This memo records a search for the strain along [111] under uniaxial stress at which InSb (zinc blende) has a uniaxial stress of 1.1 GPa, within 0.1 GPa, using PBEsol in ABINIT 10.8.3. The set of permitted settings is -1.6, -0.8, +0.8 and +1.6 %. Runs outside this set are not possible.

Starting at +0.8 %, the calculation gives 0.5 GPa.

Status: too low. Because more stretching needs more tensile stress, the search moves to +1.6 %, which yields 1.1 GPa.

The target of 1.1 GPa is met within tolerance, and the search stops here.